Al2GaAs2P (Imm2): setting the mean nearest-neighbour distance by shear strain between [100] and [001]

For Al2GaAs2P (Imm2), runs with LDA in GPAW search for the shear strain between [100] and [001] that brings the mean nearest-neighbour distance to 2.3681 Å, within 0.0007 Å. Runs are possible only at 0, +2.25, +4.5 and +6.75 %.

The search begins at 0 %, with a result of 2.3824 Å. Starting from an extreme setting gave a value that was too high. That leaves settings on one side only, and +2.25 % comes next, with a result of 2.3775 Å. From the last two results, a straight line suggests roughly +6.6 %. The nearest choice is +6.75 %, which gives 2.3684 Å. This falls within the tolerance, so the search for 2.3681 Å ends with three runs.